We wish to know the share of Sr replaced by Ba at which the density of Sr4CaO5 (I4/m) comes to 5.240 g/cm³, give or take 0.050 g/cm³. Calculations with HSE06, carried out in the unnamed code, will settle the question. It should be borne in mind that the computations are limited to 0, 25, 50, 75 and 100 %.

A first calculation at 25 % yields 4.998 g/cm³.

The value is below the target. One run alone does not show the direction to move in, so we try 50 % next and obtain 5.231 g/cm³.

This lies within the tolerance, so we are finished after two runs.